**A target effective hole mass among crystals that contain nitrogen**

Using VASP 6.6.1 and PBE, the effective hole mass of 11 crystals that contain nitrogen is calculated one candidate at a time until a value of 1.08 mₑ within 0.03 mₑ is found. The table below lists the minimum direct gap of each candidate, taken from earlier calculations.

| candidate | structure | minimum direct gap (eV) |
|---|---|---|
| La3Si2N3O4 | I-4m2 | 1.877 |
| SnPN3 | Amm2 | 1.360 |
| Y2Hf2InN5 | R-3m | 1.053 |
| Hf3Si3N8 | R3 | 2.770 |
| YScGa2N4 | R3m | 1.158 |
| Sc3AlInN5 | Cm | 1.478 |
| Mg2SiSnN4 | I-4 | 2.325 |
| ZnAl6SiN8 | Pm | 3.795 |
| Y2Sc2Al3N7 | R-3m | 1.310 |
| Mg3Zn3N4 | P2/m | 0.911 |
| Al3Ga3As5N | Pmm2 | 0.537 |

For crystals that contain nitrogen, earlier results indicate that the effective hole mass is mostly larger where the minimum direct gap is larger. Candidates are chosen accordingly.

The first candidate is Al3Ga3As5N, with a calculated effective hole mass of 0.14 mₑ. With the result too low, Mg2SiSnN4 is calculated next, as its minimum direct gap of 2.325 eV is larger. The value obtained is 1.09 mₑ. The result for Mg2SiSnN4, 1.09 mₑ, meets the target.